On locating a prescribed electron affinity among films that contain tellurium

It is asked which of 8 films that contain tellurium has an electron affinity of 3.95 eV, within 0.02 eV. The electron affinity is calculated with WC in PySCF for one candidate at a time. Prior to these calculations, the structures had been relaxed with PBE.

The table below lists the band gap of the candidates, as obtained in earlier calculations.

```json
[
  {"candidate": "PbTe(110)", "crystal structure": "rock salt", "film": "11.6 Å", "band gap (eV)": 0.28},
  {"candidate": "GeSnTeS(010)", "crystal structure": "Cm", "film": "8.4 Å", "band gap (eV)": 0.82},
  {"candidate": "Pb3TeSe2(010)", "crystal structure": "C2/m", "film": "20.2 Å", "band gap (eV)": 0.33},
  {"candidate": "Cd2TeSe(11-20)", "crystal structure": "P3m1", "film": "11.3 Å", "band gap (eV)": 1.17},
  {"candidate": "Hg2TeSe(11-20)", "crystal structure": "P3m1", "film": "9.1 Å", "band gap (eV)": 0.84},
  {"candidate": "Ge2TeS(010)", "crystal structure": "Cm", "film": "8.1 Å", "band gap (eV)": 0.94},
  {"candidate": "Zn3TeSe2(110)", "crystal structure": "–", "film": "12 Å, Te at the surface", "band gap (eV)": 1.29},
  {"candidate": "Ge4SnTe4S(010)", "crystal structure": "Cm", "film": "8.4 Å", "band gap (eV)": 0.81}
]
```

Earlier results for films that contain tellurium show that those with a larger band gap mostly have a smaller electron affinity. This is used to guide the choice of candidates. A value of 3.77 eV results for Zn3TeSe2(110), the first candidate. A crystal with a smaller band gap is needed because the last value is too low. The choice falls on Ge2TeS(010) (band gap 0.94 eV), which gives 3.95 eV. This crystal meets the target of 3.95 eV within the tolerance and is thus the one that was sought. The search required two runs.